# Search among films that contain gallium for a specified band gap

A band gap of 0.608 eV, within 0.040 eV, was sought among 9 films that contain gallium by calculating one candidate at a time with PBEsol in the unnamed code.

For each candidate, the mean nearest-neighbour distance is known from previous calculations and is shown in the table below.

<table>
<tr><th>candidate</th><th>crystal structure</th><th>film</th><th>mean nearest-neighbour distance (Å)</th></tr>
<tr><td>Ti2Ga(10-10)</td><td>P6_3/mmc</td><td>11.6 Å</td><td>2.5899</td></tr>
<tr><td>GaInSb2(010)</td><td>Cm</td><td>8.5 Å</td><td>2.8573</td></tr>
<tr><td>GaAlP2(110)</td><td>I-42d</td><td>9.6 Å</td><td>2.3393</td></tr>
<tr><td>Th2Ga(101)</td><td>I4/mcm</td><td>9.1 Å</td><td>3.0161</td></tr>
<tr><td>Ga2InAsP2(010)</td><td>Imm2</td><td>12.0 Å</td><td>2.3977</td></tr>
<tr><td>Al4GaAs5(010)</td><td>Cm</td><td>4.0 Å</td><td>2.3948</td></tr>
<tr><td>Ga3Ir(100)</td><td>P4_2/mnm</td><td>6.5 Å</td><td>2.4344</td></tr>
<tr><td>AlGaIn2As3P(010)</td><td>Cm</td><td>10.3 Å</td><td>2.4446</td></tr>
<tr><td>Al2GaSb3(11-20)</td><td>P3m1</td><td>8.7 Å</td><td>2.6472</td></tr>
</table>

The selection was guided by earlier results for films that contain gallium, in which a larger mean nearest-neighbour distance is mostly accompanied by a smaller band gap.

1. A value of 0.827 eV was obtained for the first candidate, AlGaIn2As3P(010).
2. This result is too high, so a candidate with a larger mean nearest-neighbour distance was taken next: Al2GaSb3(11-20), with a mean nearest-neighbour distance of 2.6472 Å. It gave 0.615 eV.

The result matches the target of 0.608 eV, and the search among the crystals was ended.